Goal: among 13 crystals that contain selenium, a crystal with a volume per atom of 23.6 Å³ (within 0.3 Å³). Each candidate was run singly with LDA in CP2K 2026.2.

Candidates, with their mean atomic mass already known:

```
candidate      structure  mean atomic mass (u)
HgSe         zinc blende                 139.8
Bi2Se3              Pnma                 131.0
Cd2HgTe2Se          P3m1                 126.6
In2Sb2Te5Se           Cm                 119.0
Sn3SeS2           I4/mmm                  83.2
CsGaSeO             Pmm2                  74.4
SnSe2               Pa-3                  92.2
Mo4Te4Se3S            Cm                  96.9
MgCuAgSiSe4          I-4                  67.5
ZnInCuSe3             Cm                  80.1
Zn5HgSe6              Pm                  83.4
GeSe           rock salt                  75.8
In4Te2SeS           Fmm2                 103.2
```

Guide for the choice: in earlier results for crystals that contain selenium, those with a higher mean atomic mass mostly also had a larger volume per atom.

1. Run 1 was on Cd2HgTe2Se. The volume per atom came to 31.7 Å³.
2. Above target, so the search went to MgCuAgSiSe4, whose mean atomic mass of 67.5 u is lower. Result: 22.6 Å³.
3. A straight line through the last two results put the target at a mean atomic mass of about 74.0 u. Of those left, CsGaSeO came nearest (74.4 u) and gave 24.4 Å³.

Stopped the search after three runs. The results and the search rule placed the mean atomic mass of the wanted crystal between 67.5 u and 74.4 u. No remaining candidate had a mean atomic mass in that range. The closest was CsGaSeO, with 24.4 Å³.